Finding a crystal with a target density among crystals of three elements

Among 11 crystals of three elements, which has a density of 8.31 g/cm³, within 0.20 g/cm³? To find out, we calculated the density of one candidate at a time with WC in Quantum ESPRESSO. We list below the mean atomic mass of all candidates, which is known beforehand.

| candidate | structure | mean atomic mass (u) |
|---|---|---|
| KZnF3 | cubic perovskite | 32.3 |
| YInN2 | P4/mmm | 57.9 |
| MgZnSe2 | P4/mmm | 61.9 |
| ScInAg2 | Heusler | 93.9 |
| Ca3SiO | Pm-3m | 32.9 |
| Al2CuAg | Heusler | 56.3 |
| LuNiSb | half-Heusler | 118.5 |
| NaLiCl2 | P4/mmm | 25.2 |
| Ga3SbP2 | I-4m2 | 65.5 |
| Li2BrCl | R-3m | 32.3 |
| Al2InBi3 | P3m1 | 132.6 |

In earlier results for crystals of three elements, the mean atomic mass and the density mostly rise together, so that a higher mean atomic mass goes with a higher density. We use this to pick candidates.

We started with Al2CuAg, which gives 6.39 g/cm³. The result falls short of the target, which points to a crystal with a higher mean atomic mass. For ScInAg2, with 93.9 u, the value is 8.34 g/cm³. That matches the target of 8.31 g/cm³, so this is the crystal sought, found after two runs.